The search covers 12 crystals that contain potassium, looking for one with a shear modulus of 31 GPa, within 4 GPa. Each candidate is calculated separately with MACE-MPA-0 in MACE.

Earlier calculations supply one number per candidate, the mean nearest-neighbour distance:

```
candidate          mean nearest-neighbour distance (Å)
KLiBi2O6 (R3)                                    2.177
KLaGeO4 (P4/nmm)                                 2.126
KGa9Co2 (P6/mmm)                                 2.553
K2TaSbO6 (P4/mmm)                                2.175
RbKNb2O6 (Pma2)                                  2.104
Rb3KSeS4 (R3m)                                   2.802
KLiNb2O6 (R3)                                    2.004
K2Pd3Te4 (Fddd)                                  2.905
K2BrCl (P4/mmm)                                  3.386
K2La2BiSb (Pmm2)                                 3.363
K2Pt4Se3S3 (Cm)                                  2.553
K2TaNbO6 (P4/mmm)                                2.185
```

Within crystals that contain potassium, earlier results link a larger mean nearest-neighbour distance to a lower shear modulus in most cases. That link steers the choice. The search starts with K2TaNbO6, whose shear modulus turns out to be 107 GPa. Since the result is too high, the search turns to K2La2BiSb, whose mean nearest-neighbour distance is larger at 3.363 Å. Its result is 14 GPa. The result is too low. Aiming higher, we pick a candidate with a smaller mean nearest-neighbour distance, namely K2Pd3Te4 with 2.905 Å, and obtain 4 GPa. Contrary to the rule of thumb, K2Pd3Te4 lands further from the target, a sign that mean nearest-neighbour distance alone does not decide the outcome. We go on. Since the result is too low, the search turns to KGa9Co2, whose mean nearest-neighbour distance is smaller at 2.553 Å. Its result is 30 GPa. This is the crystal the search was looking for, found after four runs.